The search covers 12 crystals that contain lutetium, with the goal of a formation energy of −1.817 eV/atom within 0.100 eV/atom. One candidate at a time is calculated with PBE, run in VASP.

Earlier calculations provide the mean nearest-neighbour distance for every candidate. These values are collected in the following table.

```
candidate          structure  mean nearest-neighbour distance (Å)
LuScTa2O8                 P2                               1.9762
Lu4Sb2O               I4/mmm                               2.6776
LuTe               rock salt                               3.0211
LuFeTe3     cubic perovskite                               2.7878
LuAlCdC2               P-4m2                               2.3323
KLuTeS                   R3m                               2.9508
LuSc3AlN5                R3m                               2.2297
LuAlGaInO6                Cm                               1.9408
LuNbO4                  P2/c                               1.9674
Lu2Y2SO5                  C2                               2.2385
LuGa5Co               P4/mmm                               2.6056
LuGaAg2O4                P-1                               2.0756
```

Earlier results for crystals that contain lutetium show that those with a larger mean nearest-neighbour distance mostly have a higher formation energy. This trend guides the choice of the next candidate. The first calculation, for LuTe, yields a formation energy of −1.079 eV/atom. As the result exceeds the target, we turn to a crystal with a smaller mean nearest-neighbour distance, namely LuFeTe3 (2.7878 Å), which yields 0.004 eV/atom. The result for LuFeTe3 moved away from the target, contrary to the rule of thumb, so the mean nearest-neighbour distance is evidently not all that counts. The search continues. As the result exceeds the target, we turn to a crystal with a smaller mean nearest-neighbour distance, namely LuSc3AlN5 (2.2297 Å), which yields −1.698 eV/atom. To bring the value down toward the target, we move to a smaller mean nearest-neighbour distance with LuGaAg2O4, whose mean nearest-neighbour distance is 2.0756 Å. Its result is −1.764 eV/atom. This is the crystal the search was looking for, so no further candidates need to be checked.